The search looks for the biaxial strain in the (100) plane that brings the volume per atom of Cu3SbS4 (I-42m) to 19.572 Å³ within 0.040 Å³, using r2SCAN calculations in VASP. Only the settings -3, -1.5, 0, +1.5 and +3 % are available for runs.

The first run, at -3 %, gives 18.920 Å³.

With the value too low, the search moves toward -1.5 % because stretching a crystal usually gives it more volume. That run gives 19.145 Å³.

Drawing a straight line through the last two runs puts the target at about +1.3 %. The run at +1.5 %, nearest to it, gives 19.567 Å³.

That is close enough to 19.572 Å³, and no further runs are made.